Matching a wanted band gap among crystals of space group P3_221

The task is to find, among 8 crystals of space group P3_221, a crystal whose band gap is 6.594 eV to within 0.200 eV. Each candidate is calculated in turn with r2SCAN, using VASP.

The following table shows the mean nearest-neighbour distance for each candidate, as obtained in earlier calculations.

```
candidate,mean nearest-neighbour distance (Å)
CO2,1.394
SiO2,1.612
SiSe2,2.297
HgS,2.380
HgSe,2.516
HfO2,1.937
TiO2,1.812
HgTe,2.716
```

The choice of candidates is guided by earlier results for crystals of space group P3_221, in which a larger mean nearest-neighbour distance mostly comes with a smaller band gap.

1. We begin the search with CO2, obtaining a band gap of 6.901 eV.
2. Because the value is above the target, we look for a larger mean nearest-neighbour distance and take SiO2 (1.612 Å). Its result is 6.588 eV.

With this result the search is over, because this crystal is the one being sought.